## Searching crystals of space group Cmcm for a target band gap

The question is which of 10 crystals of space group Cmcm has a band gap of 4.45 eV, within 0.20 eV. The band gap is calculated with r2SCAN in GPAW 26.7.0, one candidate at a time. Earlier calculations give the formation energy of each candidate, listed in the table below.

<table>
<tr><th>candidate</th><th>formation energy (eV/atom)</th></tr>
<tr><td>NaCuO2</td><td>-1.0989</td></tr>
<tr><td>TaFeO4</td><td>-2.2956</td></tr>
<tr><td>SiGe2</td><td>0.0296</td></tr>
<tr><td>InSb</td><td>-0.0667</td></tr>
<tr><td>InPbI3</td><td>-0.8149</td></tr>
<tr><td>Pt6Si2Ge</td><td>-0.6412</td></tr>
<tr><td>BiPO4</td><td>-2.0223</td></tr>
<tr><td>SrTlI3</td><td>-1.6302</td></tr>
<tr><td>AlIn3Te4</td><td>-0.4235</td></tr>
<tr><td>AgCl</td><td>-0.6007</td></tr>
</table>

Earlier results for crystals of space group Cmcm show that those with a higher formation energy mostly have a smaller band gap, and this guides the choice of candidates.

For AlIn3Te4, the first candidate, the result is 0.46 eV. The value is too low, which points to a lower formation energy. The next candidate, BiPO4 at -2.0223 eV/atom, gives 4.31 eV. This crystal meets the target of 4.45 eV, so the search ends after two runs.